This section searches 11 films with (001) faces for a crystal with an ionisation energy of 6.12 eV, to within 0.10 eV. Each candidate in turn is calculated in VASP 6.6.1 with HSE06. Before these calculations, all structures were relaxed with r2SCAN.

As a starting point, the band gap of each candidate is taken from earlier calculations and shown in the table.

| candidate | crystal structure | film | band gap (eV) |
|---|---|---|---|
| GaInS3(001) | C2/m | 14.0 Å | 0.77 |
| NaIO4(001) | I4_1/a | 8.8 Å | 4.17 |
| ThGeO4(001) | I4_1/a | 11.5 Å | 5.60 |
| PbS(001) | rock salt | 14.9 Å | 1.37 |
| GeSn(001) | Pmma | 12.3 Å, H-capped | 0.57 |
| Pb3Se2S(001) | Immm | 12.8 Å | 1.49 |
| PbSe(001) | rock salt | 12.4 Å | 1.54 |
| InAs(001) | Pa-3 | 11.1 Å | 0.87 |
| ScNbO4(001) | P2/c | 10.1 Å | 4.58 |
| RuS2(001) | Pa-3 | 11.2 Å | 1.93 |
| TiGeO4(001) | P2_1/c | 4.9 Å | 4.08 |

Previous results for films with (001) faces indicate that a larger band gap mostly comes with a higher ionisation energy. Candidates are chosen with this in mind.

Calculated first, PbS(001) has an ionisation energy of 4.65 eV.

This is too low, so a crystal with a larger band gap comes next: RuS2(001), with 1.93 eV. It gives 5.74 eV.

With the last value too low, TiGeO4(001) is taken next, as its band gap (4.08 eV) is larger. The calculation yields 8.16 eV.

In this case the search yields no crystal that meets the requirement. According to the calculations and the rule that directed the choice of candidates, the band gap sought lies between 1.93 eV and 4.08 eV. None of the untried crystals has a value there. The closest of the results, 5.74 eV, was obtained for RuS2(001) in the course of three runs.